We set out to find which pressure gives MgGeN2 (P3m1) a lattice parameter c of 5.323 Å, within 0.005 Å, by calculating with PET-OMat-S in UPET. The choice is limited, as the calculations can be carried out only at 0, 2, 4, 6 and 8 GPa.

The first run, at 0 GPa, gives 5.422 Å. At this point the value is too high. It is well established that pressure usually shortens the lattice parameters, so 2 GPa is the sensible next step. It gives 5.396 Å. The linear estimate from the two latest runs is about 7.6 GPa. Running at 8 GPa, the nearest possible setting, gives 5.325 Å. This falls within the tolerance of the target, and the search ends after three runs.